Among 12 crystals that contain antimony, I looked for one with an elastic constant C11 of 68.95 GPa to within 2.00 GPa. The calculations were done with PET-MAD-S 1.6+D3(BJ) in UPET, one candidate at a time. Earlier calculations give the volume per atom for every candidate, as follows:

```
candidate,structure,volume per atom (Å³)
NaSbF4,R-3m,13.9
CuBiSbCl,P3m1,29.2
In7Sb4P3,R3m,30.3
Bi3SbTe3Se3,R3m,31.1
Ga2InSb3,P3m1,30.4
In5Sb3P2,R3m,30.6
Ga3InSb4,P3m1,29.9
Al4GaSb5,R3m,29.0
SbAsTe2Se,R3m,28.7
AlGa2Sb3,P3m1,28.6
Al3GaSbAs3,R3m,24.1
GaSb,zinc blende,28.4
```

For crystals that contain antimony, earlier results suggest that the volume per atom and the elastic constant C11 mostly move in opposite directions: a larger volume per atom tends to mean a lower elastic constant C11. I chose the candidates with this in mind.

The first calculation, for Al4GaSb5, gave 93.48 GPa.

The value is too high, so the next choice was Bi3SbTe3Se3, whose volume per atom is larger at 31.1 Å³. It came out at 67.96 GPa.

That matches the target of 68.95 GPa within the tolerance, so this is the crystal I was looking for. It took two runs to find it.